### Share of In replaced by B needed for a chosen Young's modulus in InAs (zinc blende)

I look for the share of In replaced by B that gives InAs (zinc blende) a Young's modulus of 157.0 GPa, within 10.0 GPa. Method: PBEsol, run in Quantum ESPRESSO. The available settings are 0, 25, 50, 75 and 100 %, and nothing in between.

Starting point 100 %. Result: 294.8 GPa. Since the first run sat at an extreme setting and gave too high a value, only one direction is left to search. The next run used 50 %. It gave 111.0 GPa. The target lies between the results at 50 % and 100 %, so I try 75 %. It gives 162.1 GPa. That meets the target of 157.0 GPa, and I end the search.